# Target density: a search over crystals of two elements

Calculations with PBEsol+D3(BJ) in VASP are run on 14 crystals of two elements, one after the other, until one has a density of 16.1 g/cm³ within 0.3 g/cm³.

For each candidate, the mean atomic mass is known in advance. The values are:

| candidate | mean atomic mass (u) |
|---|---|
| BN (wurtzite) | 12.41 |
| ScNb (WC type) | 68.93 |
| Li2O (antifluorite) | 9.96 |
| MgS (wurtzite) | 28.18 |
| TiCo (CsCl type) | 53.40 |
| CuO (P4_2/mmc) | 39.77 |
| GaP (zinc blende) | 50.35 |
| MgB2 (cubic Laves) | 15.31 |
| InAs (zinc blende) | 94.87 |
| LuH2 (fluorite) | 59.00 |
| PbTe (CsCl type) | 167.40 |
| AlNi (CsCl type) | 42.84 |
| WC (rock salt) | 97.93 |
| Si3N4 (P-43m) | 20.04 |

In earlier results for crystals of two elements, mean atomic mass and density mostly rise together. We pick candidates with this in mind.

LuH2 is calculated first. The density is 9.9 g/cm³. Too low. Next is WC, whose mean atomic mass is higher at 97.93 u. The result is 16.1 g/cm³. This crystal matches the target. No further candidates are needed.